The aim was a mean nearest-neighbour distance of 1.783 Å for Si2GeN4 (Cc), with a tolerance of 0.001 Å, reached by varying the biaxial strain in the (010) plane. All runs were done in tblite at the GFN1-xTB level. Runs were available for -1, -0.5, 0, +0.5 and +1 %, and only for these.

At 0 %, the starting point, the result was 1.780 Å.

It is known that stretching a crystal usually moves its atoms apart. With the value too low, +1 % was chosen next and gave 1.785 Å.

The straight line through the last two points crossed the target at about +0.60 %. At +0.5 %, the nearest setting, the result was 1.783 Å.

This lay close enough to 1.783 Å, and the search was ended after three runs.